Here the search runs over 12 crystals that contain ruthenium. The aim is a density of states near the Fermi level of 0.328 states/eV per atom, within 0.020 states/eV per atom, and each candidate is calculated separately with PBEsol in PySCF. The structures used here are not relaxed with the present method but had been relaxed earlier with r2SCAN. The mean atomic mass is already known for all candidates. It is listed in the following table.

| candidate | structure | mean atomic mass (u) |
|---|---|---|
| Al4Ir2Ru2Mo | P3m1 | 88 |
| MnAlRu2 | Heusler | 71 |
| HfRuSi | P-62m | 103 |
| Ba2NbRuO6 | P4/mmm | 56 |
| AlRu | CsCl type | 64 |
| Ru3SiGe4 | P3m1 | 78 |
| Nb3Ru4Mo | Pmmm | 97 |
| Ta3NbRu4 | Pmmm | 130 |
| PtRu9 | P-6m2 | 110 |
| RuSi | NiAs type | 65 |
| ZrRuPb2O6 | Fm-3m | 70 |
| AlGaRu2 | Heusler | 75 |

Earlier results for crystals that contain ruthenium show that those with a higher mean atomic mass mostly have a higher density of states near the Fermi level. This guides the choice of the next candidate.

The search starts with PtRu9. Its density of states near the Fermi level is 0.862 states/eV per atom.

The result lies above the target. We therefore turn to a crystal with a lower mean atomic mass, namely AlRu (64 u), and obtain 0.772 states/eV per atom.

Too high. Following the rule of thumb, we choose Ba2NbRuO6, whose mean atomic mass of 56 u is lower, and find 0.332 states/eV per atom.

The result meets the target of 0.328 states/eV per atom within the tolerance, and this crystal is the one sought.